This search looks for the share of Si replaced by Ge at which the lattice parameter b of Si2N2O (Cmc2_1) hits 5.6361 Å to within 0.0100 Å, using MACE-MPA-0+D3(BJ) as implemented in MACE 0.3.16. Calculations can be done at 0, 25, 50, 75 and 100 %, and at no other setting.

Our first setting is 75 %. It gives 5.6978 Å.

Above target. To learn which way the value moves, we run at 50 % as well and obtain 5.6340 Å.

That is within the tolerance, so the search ends here.